# On finding a specified minimum direct gap among crystals of space group P3m1

The question is which of 12 crystals of space group P3m1 has a minimum direct gap of 1.1 eV, within 0.1 eV. The minimum direct gap is calculated for one candidate at a time with HSEsol in VASP. All calculations use structures relaxed beforehand with PBEsol.

For all candidates the mean atomic mass is available in advance. It is listed below.

| candidate | mean atomic mass (u) |
|---|---|
| ScBN2 | 20.9 |
| ZnSiAsP | 49.8 |
| Al2SbP | 51.7 |
| ZnHgTeSe | 118.1 |
| ZnCdO2 | 52.4 |
| Si3SnC4 | 31.4 |
| Si3PbC4 | 42.4 |
| Zn6Se5S | 68.3 |
| CuInS2 | 60.6 |
| Zn3Te2Se | 88.4 |
| YAlO3 | 32.8 |
| Si5Ge3 | 44.8 |

Earlier results for crystals of space group P3m1 show that those with a higher mean atomic mass mostly have a smaller minimum direct gap. This guides the choice of the next candidate.

ZnSiAsP is calculated first and gives 0.3 eV.

The result falls short of the target. The next candidate is therefore YAlO3, whose mean atomic mass is lower at 32.8 u. Its result is 4.7 eV.

A straight line through the last two results places the target at a mean atomic mass of about 46.7 u. Of the remaining candidates, Si5Ge3 comes nearest (44.8 u), and it gives 1.2 eV.

With this result the search among the crystals is complete, after three runs.